# How the biaxial strain in the (010) plane sets the density of ScRh6Se2C2 (Pm)

Using UPET with PET-MAD-S 1.6, we search for the biaxial strain in the (010) plane at which the density of ScRh6Se2C2 (Pm) comes to 8.570 g/cm³ within 0.010 g/cm³. Runs are only possible at the following settings: 0, +1, +2 and +3 %.

Our first run is at 0 % and gives 8.812 g/cm³.
So far the value is too high. Since stretching a crystal usually lowers its density, the next run moves to the side that this points to, with +2 %, and gives 8.658 g/cm³.
A straight line through the last two runs reaches the target at about +3.1 %. The nearest available setting is +3 %, which gives 8.572 g/cm³.
This is close enough to the target of 8.570 g/cm³, within the tolerance, and the search ends after three runs.